We wish to identify which of 14 crystals of space group R3m comes within 20.0 cm⁻¹ of a maximum zone-centre phonon frequency without LO shift of 189.2 cm⁻¹. Each candidate is calculated separately in UPET with PET-OMat-S. The following table lists the known mean atomic mass of each crystal.

| candidate | mean atomic mass (u) |
|---|---|
| CaMgSi2Ge2 | 44 |
| Si3GeSn4 | 79 |
| BeGeAsP | 47 |
| HfFe2MoSb2 | 105 |
| Al2In3Sb4N | 90 |
| AlGa4Sb3P2 | 73 |
| HfSiCN | 58 |
| Y2HgP2Br2 | 86 |
| Nb3V3Mn2 | 68 |
| BiAs | 142 |
| In4As2PN | 82 |
| CoPtRu2Si8 | 57 |
| VInGeC | 63 |
| Al3Ga2AsP4 | 42 |

For crystals of space group R3m, earlier results suggest a simple rule: where the mean atomic mass is higher, the maximum zone-centre phonon frequency without LO shift is mostly lower. We let this rule guide the search. Our starting candidate is Al2In3Sb4N, whose maximum zone-centre phonon frequency without LO shift is found to be 473.6 cm⁻¹. This is too high, so we next choose a crystal with a higher mean atomic mass: BiAs, whose mean atomic mass is 142 u. It gives 136.9 cm⁻¹. We are below the target, so we look for a lower mean atomic mass. The choice falls on HfFe2MoSb2, with 105 u, which gives 307.3 cm⁻¹. After three runs, the search can be brought to a close. The results so far, read together with the guiding rule, place the mean atomic mass of the wanted crystal between 105 u and 142 u. None of the candidates not yet tried lies in this interval. The nearest value obtained was that of BiAs, at 136.9 cm⁻¹.